This section searches 8 crystals that contain yttrium for a crystal with an elastic constant C12 of 65 GPa, to within 2 GPa. Each candidate in turn is calculated in SIESTA with WC.

For every candidate the formation energy is already known from earlier calculations. The table below collects these values.

| candidate | formation energy (eV/atom) |
|---|---|
| YScN2 (P4/mmm) | −2.139 |
| Y2ZnRh (P4/mmm) | −0.599 |
| Y2GaN3 (I4/mmm) | −1.412 |
| YIn2N3 (P-3m1) | −0.713 |
| Y2AuO4 (I4/mmm) | −2.608 |
| YN (rock salt) | −2.106 |
| LaYBe3As4 (P-6m2) | −0.481 |
| YIn3N4 (Pm-3m) | −0.504 |

In the search that follows, one guide is the trend seen earlier for crystals that contain yttrium: where the formation energy is higher, the elastic constant C12 is mostly lower.

1. The first candidate is YIn2N3, whose elastic constant C12 comes out at 106 GPa.
2. With the last value too high, LaYBe3As4 is taken next, as its formation energy (−0.481 eV/atom) is higher. The calculation yields 59 GPa.
3. A linear estimate from the two latest results places the target near a formation energy of −0.511 eV/atom. Among the remaining candidates, YIn3N4 (−0.504 eV/atom) is closest, and its result is 103 GPa.

In this case the search yields no crystal that meets the requirement. According to the calculations and the rule that directed the choice of candidates, the formation energy sought lies between −0.504 eV/atom and −0.481 eV/atom. None of the untried crystals has a value there. The closest of the results, 59 GPa, was obtained for LaYBe3As4 in the course of three runs.